# Screening crystals of four elements for a target volume per atom

Using PBE+D3(BJ) in VASP, candidates from 12 crystals of four elements are calculated in turn to find a volume per atom of 19.70 Å³, within 0.50 Å³. For guidance, the known mean atomic mass of all candidates:

```
candidate           mean atomic mass (u)
ReMoSeS3 (Pmn2_1)                   76.2
NbW3Se5S3 (Cm)                      94.6
SiGeCO2 (C222_1)                    28.9
Ti4Te3Se3S2 (P3m1)                  72.9
VCuPCl (Pmm2)                       45.2
ZrSnTeSe3 (P2_1/m)                  95.7
HfTiBr2N2 (Pmm2)                    69.0
Ti2W2SeS7 (Cm)                      63.9
MgPbI2Br2 (Pmm2)                   107.5
ScSbTe2Se2 (P-6m2)                  96.6
WMo3Se4S4 (Pm)                      76.3
NbW3Se4S4 (Cm)                      90.7
```

Earlier results for crystals of four elements show that those with a higher mean atomic mass mostly have a larger volume per atom. This guides the choice.

The search begins with VCuPCl, whose volume per atom is 14.92 Å³. That is below the target, so the next candidate should have a higher mean atomic mass: Ti2W2SeS7, whose mean atomic mass is 63.9 u. It gives 18.14 Å³. A straight line through the last two results puts the target at a mean atomic mass of about 73.0 u. Of those left, Ti4Te3Se3S2 comes nearest (72.9 u) and gives 22.28 Å³. Following a straight line through the last two results, a mean atomic mass of about 67.3 u should fit. HfTiBr2N2, with 69.0 u, is the nearest remaining and gives 19.55 Å³. Close enough to 19.70 Å³, so this crystal is the one looked for.